Which of 12 crystals of space group C2/m has a volume per atom of 9.5 Å³, within 0.4 Å³? I calculate the volume per atom with PBEsol in SIESTA, one candidate at a time.

The mean atomic mass is known for all candidates. The table below shows it.

```
candidate   mean atomic mass (u)
MnGa2FeF10                 31.44
Co3Pd2                     77.93
Rh3Te4                    117.02
ZrSi4GeN8                  27.73
GaInO3                     46.51
NiCu                       61.12
Ba2PbBiO6                  78.68
NbW2Si4Ge2                 79.80
TiNbN2                     42.20
W3MoSi8                    72.68
Mn2PdPt                   102.84
Bi4PIO4                   105.78
```

For crystals of space group C2/m, a higher mean atomic mass has mostly gone with a larger volume per atom in earlier results, and this guides my choice.

For Rh3Te4, the first candidate, I get a volume per atom of 22.0 Å³. Since the value is too high, I move to MnGa2FeF10, whose mean atomic mass is lower at 31.44 u. The result is 12.9 Å³. This is too high, so I take a crystal with a lower mean atomic mass next: ZrSi4GeN8, whose mean atomic mass is 27.73 u. It gives 9.6 Å³. With this result I have found the crystal I was looking for.